For Ba2TaFeO6 (P4/mmm), the biaxial strain in the (001) plane is sought at which the in-plane stress equals 2.034 GPa to within 0.400 GPa. The in-plane stress is calculated with GAM using VASP 6.6.1. No settings other than -1.6, -0.8, +0.8 and +1.6 % could be computed in this series.

The initial run at +1.6 % returned 3.731 GPa.

Given that more stretching needs more tensile stress, a value that is too high indicates on which side the next setting should lie. Accordingly, +0.8 % was chosen and gave 1.911 GPa. The target is thus met within the tolerance, and the search concludes.